**Screening of crystals of space group Pm for a target formation energy**

Calculations with MACE-MPA-0+D3(BJ) in MACE are performed on one candidate at a time to find which of 13 crystals of space group Pm has a formation energy of -0.5270 eV/atom, within 0.0700 eV/atom.

The table below lists the known mean atomic mass of each candidate.

| candidate | mean atomic mass (u) |
|---|---|
| Ba2SrTi3O9 | 43.3 |
| GaInSeS | 73.9 |
| In7BAs2P6 | 71.9 |
| Cd2Hg6Te6SeS | 144.1 |
| MgZn2CdO4 | 41.4 |
| MgZn2CdS4 | 49.5 |
| BiSb3Te6 | 134.0 |
| ScBiSb2Te6 | 126.3 |
| Ga8Te2Se5S | 77.5 |
| Mg2Zn4GaIn3O12 | 41.7 |
| ZnAl2SiN4 | 25.4 |
| HfSi4GeN8 | 34.0 |
| MgZn2CdSe4 | 72.9 |

Among crystals of space group Pm, a higher mean atomic mass has been found in earlier results to go mostly with a higher formation energy, and the selection was guided accordingly.

For Ba2SrTi3O9, the first crystal calculated, the formation energy comes out as -3.3422 eV/atom. To raise the result, a crystal with a higher mean atomic mass is selected: Cd2Hg6Te6SeS (144.1 u). Its calculation yields -0.1876 eV/atom. A linear estimate from the two most recent results suggests a mean atomic mass of roughly 133.3 u. The closest candidate left is BiSb3Te6, at 134.0 u, which yields -0.1698 eV/atom. The rule of thumb is not borne out by BiSb3Te6, whose result lies further from the target. Factors other than the mean atomic mass are evidently involved, and further candidates are calculated. To lower the result, a crystal with a lower mean atomic mass is selected: ScBiSb2Te6 (126.3 u). Its calculation yields -0.4244 eV/atom. The value is too high, and Ga8Te2Se5S, having a lower mean atomic mass of 77.5 u, is therefore examined. It gives -0.5339 eV/atom. The target of -0.5270 eV/atom is reached within the tolerance, and the search was completed after five runs with this crystal.